### Which of the crystals with the rock-salt structure that contain oxygen has the wanted longitudinal speed of sound

Which of 13 crystals with the rock-salt structure that contain oxygen has a longitudinal speed of sound of 4.743 km/s, within 0.100 km/s? We calculate the longitudinal speed of sound with PET-OMat-S in UPET, one candidate at a time. The known mean atomic mass of all candidates appears in the following table.

| candidate | mean atomic mass (u) |
|---|---|
| SrO | 52 |
| BaO | 77 |
| CaO | 28 |
| NiO | 37 |
| ZnO | 41 |
| CdO | 64 |
| CuO | 40 |
| TbO | 87 |
| SnO | 67 |
| LaO | 77 |
| MgO | 20 |
| YO | 52 |
| PbO | 112 |

Earlier results for crystals with the rock-salt structure that contain oxygen show that those with a higher mean atomic mass mostly have a lower longitudinal speed of sound, and this guides the choice of the next candidate.

The first candidate, MgO, gives 9.431 km/s. The result lies above the target. We therefore turn to TbO, whose mean atomic mass of 87 u is higher, and obtain 4.678 km/s. That matches the target of 4.743 km/s, and the search stops after two runs.